## Adjustment of pressure to reach a target volume per atom in ZrRu3N4 (Cmmm)

Calculations with MACE-MPA-0 in MACE are used to find the pressure at which the volume per atom of ZrRu3N4 (Cmmm) comes to 10.29 Å³, to within 0.02 Å³. Calculations are available only at 0, 3, 6 and 12 GPa.

Initially, a run is made at 3 GPa. It returns 10.38 Å³. So far the result is too high. It is known that pressure lowers the volume per atom. The search therefore moves to 12 GPa, and the result there is 10.11 Å³. A linear estimate from the last two runs places the target at about 6.0 GPa. The run is made at 6 GPa, the nearest available setting, and gives 10.28 Å³. This lies within the tolerance, and no further runs are required.